Aim: among 9 crystals of space group I-42m that contain selenium, find one with a static permittivity of 7.3, within 0.1. Candidates are calculated one by one with PBEsol in VASP. Each candidate's band gap, taken from earlier calculations:

```
candidate   band gap (eV)
Mg4TeSe2S             2.4
BaNa2SiSe4            2.2
LiMg2AlSe4            2.7
MgAl2Se4              2.0
Mg2AlCuSe4            1.4
Rb2AlInSe4            2.1
Mg2AlAgSe4            1.7
NaMg2AlSe4            2.4
MgZn3Se4              1.5
```

The choice is guided by earlier results for crystals of space group I-42m that contain selenium: a larger band gap has mostly come with a lower static permittivity. MgAl2Se4 comes first. Its static permittivity is 8.3. This is too high. The next candidate should have a larger band gap. Mg4TeSe2S, at 2.4 eV, gives 7.5. To come down, the next choice is LiMg2AlSe4, whose band gap of 2.7 eV is larger. It gives 7.3. LiMg2AlSe4 gives 7.3 and meets the target, after three runs.